This entry records a search among 16 crystals that contain nickel for one with an elastic constant C13 of 26 GPa, to within 6 GPa. Candidates are calculated one after another using PET-OMat-S in UPET. The table below lists the volume per atom of the candidates, taken from previous calculations.

| candidate | structure | volume per atom (Å³) |
|---|---|---|
| Ni6PdPt | P4/mmm | 12.1 |
| Ni6Si2C | P-62m | 10.2 |
| VFeNi3Pt3 | P-4m2 | 13.1 |
| MnNi3Pt4 | P4mm | 13.7 |
| InCoNi | P3m1 | 13.9 |
| FeCo6Ni7 | P4/mmm | 11.1 |
| InCo3NiCu3 | P-6m2 | 12.5 |
| V3NiSi4 | R3 | 12.9 |
| Ta3Ni4 | R-3 | 14.0 |
| KNiO2 | I-42d | 15.3 |
| MnNi2Cu2 | I4/mmm | 11.6 |
| CoNi2Cu2Rh | P3m1 | 11.9 |
| Fe2CoNi | I-4m2 | 11.3 |
| NiCuSn | P3m1 | 16.0 |
| In4Ni | I4_1/a | 23.3 |
| Ni4W | I4/m | 11.7 |

For crystals that contain nickel, previous results indicate that the elastic constant C13 is mostly lower when the volume per atom is larger. This is used to order the candidates.

First, V3NiSi4 was calculated, giving 115 GPa.

As the value is too high, the search moved to a larger volume per atom, choosing KNiO2 (15.3 Å³). The calculation gave 44 GPa.

The straight line through the two latest results met the target at a volume per atom of about 15.9 Å³, and NiCuSn, at 16.0 Å³, was the nearest candidate left. It gave 94 GPa.

The result for NiCuSn moved away from the target, contrary to the rule of thumb. The volume per atom is evidently not the sole factor. The search continues. As the value is too high, the search moved to a larger volume per atom, choosing In4Ni (23.3 Å³). The calculation gave 28 GPa.

This identifies the crystal in question, and no further candidates were examined.